# Si11GeC2 (R3m): adjusting biaxial strain in the (0001) plane to reach a chosen volume per atom

At which biaxial strain in the (0001) plane does the volume per atom of Si11GeC2 (R3m) come to 16.920 Å³, within 0.070 Å³? We answer this with PET-OMat-S runs in UPET. The only settings we can calculate are -2.4, -1.2, 0, +1.2 and +2.4 %.

First run at 0 %: 17.585 Å³. The value so far is too high. Since stretching a crystal usually gives it more volume, the next run moves to -1.2 %, which gives 17.266 Å³.

A straight line through the last two runs reaches the target at about -2.5 %. The nearest available setting is -2.4 %, and it gives 16.950 Å³. That lies close enough to 16.920 Å³, and the search ends after three runs.